A formation energy of −1.96 eV/atom, within 0.10 eV/atom, is sought among 12 crystals of space group P4/mmm. For this purpose, the candidates are calculated individually with SIESTA at the LDA level. The candidates are listed below together with their mean nearest-neighbour distance, taken from earlier calculations.

```
candidate	mean nearest-neighbour distance (Å)
ZrTiPb2O6	2.13
Al2RhRu	2.56
Mn2InAu	2.70
Sr2CdPdO4	2.11
Cd4Te2SeS	2.87
Al4Ni2AgRh	2.53
NiRuSi4	2.34
BaZr2PbO6	2.24
HfTiPb2O6	2.12
TiAlIr2	2.64
MnFe2Co	2.39
WMoS6	2.30
```

Candidates were chosen with reference to earlier results for crystals of space group P4/mmm, which show that a larger mean nearest-neighbour distance mostly goes with a higher formation energy.

A first calculation is performed for Mn2InAu and yields a formation energy of 0.24 eV/atom. As the value exceeds the target, a candidate with a smaller mean nearest-neighbour distance is chosen, namely WMoS6 (2.30 Å), which yields −0.22 eV/atom. This result is too high, so a crystal with a smaller mean nearest-neighbour distance is taken next: Sr2CdPdO4, with a mean nearest-neighbour distance of 2.11 Å. It gives −1.89 eV/atom. This crystal is thus the one sought, and no further candidates were calculated. In total, three runs were made.